Selecting among crystals that contain tungsten by formation energy

Here the aim is to find, among 10 crystals that contain tungsten, one with a formation energy of -0.17 eV/atom, within 0.03 eV/atom. The calculations use r2SCAN in the unnamed plane-wave code and cover one candidate at a time. The table below lists the volume per atom of each candidate. These values come from earlier calculations.

```
candidate	structure	volume per atom (Å³)
V2W3N5	P-6m2	9.562
ZrWSi	P3m1	18.203
Nb2W3	I4/mmm	16.609
Ta2NbW5	I4/mmm	16.541
TiAl4W	Amm2	15.271
TaW2CN2	Cm	10.442
WB2	P6/mmm	8.746
TiRuWC	P-6m2	12.626
HfWSi	Ima2	16.218
HfTiW2O8	Cmm2	11.382
```

For crystals that contain tungsten, a larger volume per atom mostly goes with a higher formation energy. The search uses this as a guide.

The first calculation is for Nb2W3. Its formation energy is -0.04 eV/atom. This lies above the target. A crystal with a smaller volume per atom is tried next: Ta2NbW5, at 16.541 Å³. The result is -0.09 eV/atom. The value is too high. So the search moves to a smaller volume per atom. The next candidate is HfWSi (16.218 Å³), which gives -0.44 eV/atom. The wanted volume per atom lies between 16.218 Å³ and 16.541 Å³, judging by the results and the rule that guided the search. No untried candidate falls in this range. The search therefore ends here, after three runs. The closest value was -0.09 eV/atom, for Ta2NbW5.